### Finding the pressure that gives Li2TaNbO6 (R3) a chosen lattice parameter c

For Li2TaNbO6 (R3), we search for the pressure that gives a lattice parameter c of 13.814 Å within 0.010 Å. The calculations use PBE in SIESTA. Calculations are possible at 0, 2, 4, 6 and 8 GPa and at no intermediate or further settings.

A first calculation at 8 GPa gives 13.703 Å. So far the result is too low, and pressure usually shortens the lattice parameters. The search therefore continues with 4 GPa and obtains 13.812 Å. With this value inside the tolerance, no further run is needed.